## Finding the strain along [010] under uniaxial stress that gives NaGaSi2O6 (C2/c) the wanted band gap

At which strain along [010] under uniaxial stress does the band gap of NaGaSi2O6 (C2/c) reach 4.181 eV, within 0.005 eV? I ran PBE calculations in Quantum ESPRESSO to find out. The runs are limited to the following settings: 0, +0.75, +1.5 and +2.25 %.

First run at +2.25 %: 4.086 eV.

The value from the first run is too low, and that run used the end setting of the range. So the only settings worth trying are on the opposite side. With +0.75 % the result is 4.151 eV.

The last two runs, joined by a straight line, hit the target at roughly +0.06 %. 0 % is the nearest setting I can use, and it gives 4.178 eV.

That meets the target of 4.181 eV within the tolerance. The search is finished.